This section searches 12 films that contain silicon for a work function of 4.639 eV within 0.040 eV, calculating one candidate after another with LDA in GPAW.

For each candidate, the mean nearest-neighbour distance is available from earlier calculations. The values are these:

| candidate | crystal structure | film | mean nearest-neighbour distance (Å) |
|---|---|---|---|
| SrScSi2(100) | – | 9 Å, Sc at the surface | 2.6962 |
| CaHfSi2(010) | Amm2 | 10.0 Å | 2.5896 |
| MoSiAs(001) | – | 8 Å, As at the surface | 2.5950 |
| Pt2SiGe(100) | Pmn2_1 | 3.6 Å | 2.4158 |
| TiTaSi2Ge2(110) | F222 | 8.4 Å | 2.5326 |
| TiSi(010) | Pnma | 3.6 Å | 2.4544 |
| TiSi2(001) | Cmcm | 10.6 Å | 2.4452 |
| NbSi2(0001) | – | 9 Å, Nb at the surface | 2.5475 |
| Na2AlTlSi2(100) | – | 8 Å, Tl at the surface | 2.6995 |
| ZrPt4Si2Ge(100) | – | 7 Å, Zr at the surface | 2.4349 |
| MoSiGe(100) | Pmn2_1 | 6.7 Å | 2.4855 |
| NaAlSi(100) | P4/nmm | 6.1 Å | 2.6747 |

For films that contain silicon, earlier results indicate that the work function is mostly smaller where the mean nearest-neighbour distance is larger. The search uses this as a guide.

Run 1: SrScSi2(100), 4.098 eV. The value is below the target, which calls for a smaller mean nearest-neighbour distance. NbSi2(0001), at 2.5475 Å, gives 4.244 eV. The result falls short of the target. The next candidate has a smaller mean nearest-neighbour distance: TiSi2(001) (2.4452 Å), giving 4.642 eV. This crystal is the one sought, and the search ends after three runs.